The question here is at which pressure the density of HgPbS2 (R-3m) reaches 9.65 g/cm³, within 0.04 g/cm³. We'll answer it with LDA calculations in Quantum ESPRESSO. We can only run it at 0, 2, 4, 6 and 8 GPa, so those are the settings to pick from.

Starting at 0 GPa, we get 8.85 g/cm³. So far the result is too low. The physics helps here: pressure raises the density. Following that, we pick 4 GPa, which comes out at 9.28 g/cm³.

The linear estimate from the last two runs puts the target at about 7.4 GPa. At 8 GPa, the nearest option, we get 9.64 g/cm³. So we're within the tolerance, and that ends the search.